# Search among crystals that contain potassium for a prescribed effective hole mass

Which of 10 crystals that contain potassium has an effective hole mass of 0.8 mₑ within 0.1 mₑ? To answer this, the effective hole mass was calculated candidate by candidate using PBE+D4 in CP2K 2026.2.

The candidates and their band gaps, as obtained in earlier calculations, are as follows.

\begin{tabular}{lrr}
\hline
candidate & structure & band gap (eV) \\
\hline
K2NaSbS4 & I-42m & 1.930 \\
KNa2SbS4 & I-42m & 1.761 \\
KAg3Cl4 & Pm-3m & 1.122 \\
K5Sr2Sb3 & I4/mmm & 0.525 \\
KBiO2 & R-3m & 0.899 \\
KLi6BiO6 & R-3m & 1.453 \\
K5Ba2Sb3 & I4/mmm & 0.593 \\
K5BaSrSb3 & I-4m2 & 0.520 \\
K2BrCl & P4/mmm & 4.682 \\
KAgO & I4/mmm & 1.514 \\
\hline
\end{tabular}

For crystals that contain potassium, earlier results indicate that the effective hole mass tends to be larger when the band gap is larger. This was used to select the next candidate.

The first candidate is K2BrCl, with an effective hole mass of 1.4 mₑ. The value lies above the target. K2NaSbS4, whose band gap is smaller at 1.930 eV, was calculated next and gives 1.4 mₑ. Too high. Moving to a smaller band gap, the next candidate is KAg3Cl4 (1.122 eV), which yields 0.8 mₑ. This crystal meets the criterion, and the search stops here.